The question was at which pressure the band gap of LiFeF4 (I4_1/amd) reaches 0.753 eV, within 0.005 eV. We answered it with PBE calculations in GPAW. Runs were only possible at 0, 2.5, 5 and 7.5 GPa.

At 2.5 GPa, the first calculation gave 0.785 eV. The value was above the target. Since the direction was not yet known, we tried 5 GPa next and got 0.755 eV. The value was within the tolerance, so we stopped after two runs.